### A search among crystals that contain gallium for a chosen band gap

Among 10 crystals that contain gallium, I wanted to find one with a band gap of 1.7 eV, allowing 0.1 eV. Rather than calculating all of them, I computed the band gap with PBEsol in Quantum ESPRESSO for one candidate after another. The crystal structures used here had previously been relaxed with PBE. I list here the mean atomic mass of the candidates, a quantity already available for all of them.

```json
[
  {"candidate": "Al2GaBN4 (Pm)", "mean atomic mass (u)": 24},
  {"candidate": "Sc2GaN3 (P-3m1)", "mean atomic mass (u)": 34},
  {"candidate": "AlGaCu2O4 (P-3m1)", "mean atomic mass (u)": 36},
  {"candidate": "Ga4InAs5 (R3m)", "mean atomic mass (u)": 77},
  {"candidate": "GaCuSe2 (I-42d)", "mean atomic mass (u)": 73},
  {"candidate": "GaIn2P3 (P3m1)", "mean atomic mass (u)": 65},
  {"candidate": "GaIn2SbN2 (P3m1)", "mean atomic mass (u)": 75},
  {"candidate": "Al4GaInN6 (Cm)", "mean atomic mass (u)": 31},
  {"candidate": "GaN (wurtzite)", "mean atomic mass (u)": 42},
  {"candidate": "GaInSbAs (R3m)", "mean atomic mass (u)": 95}
]
```

To choose among the candidates, I rely on a trend seen in earlier results for crystals that contain gallium: where the mean atomic mass is higher, the band gap is mostly smaller.

For Al2GaBN4, the first candidate, I obtain 3.2 eV. Too high. The next choice is therefore GaIn2P3, with a higher mean atomic mass of 65 u. Its result is 0.4 eV. The straight line through the previous two points meets the target at a mean atomic mass near 46 u. I chose GaN, at 42 u, as the nearest remaining candidate and found 1.7 eV. This is the crystal I was looking for, so the search ends here, after three runs.